## Finding the biaxial strain in the (001) plane at which GaSb (zinc blende) reaches a target mean nearest-neighbour distance

We look for the biaxial strain in the (001) plane at which GaSb (zinc blende) has a mean nearest-neighbour distance of 2.6685 Å. A difference of 0.0020 Å is allowed. The runs use HSE06 in VASP. The choice is limited to -2, -1, 0, +1 and +2 %. A run at a setting in between is not possible.

We begin with -1 % and obtain 2.6466 Å. The last run gives a value that is too low. The next setting follows from the fact that stretching a crystal usually moves its atoms apart. It is +1 %, and it gives 2.6671 Å. The result lies within the tolerance of the target value. We stop.